Tuning the strain normal to the plane of NbGe2 (I4/mmm) by biaxial strain in the (001) plane

Goal: find the biaxial strain in the (001) plane at which NbGe2 (I4/mmm) has a strain normal to the plane of -0.293 %, within 0.060 %. We use HISS calculations in the unnamed code. Values are available at -1.5, -0.75, +0.75 and +1.5 %. Other settings have no entries.

The search begins at +1.5 %, with a result of -0.495 %. So far the result is too low. We know that a crystal that is stretched in a plane usually gets thinner across it. This points to +0.75 %, which gives -0.262 %.

The result is within the tolerance, so no further run is needed. By interpolation between the runs, the value -0.293 % lies at about +0.850 %.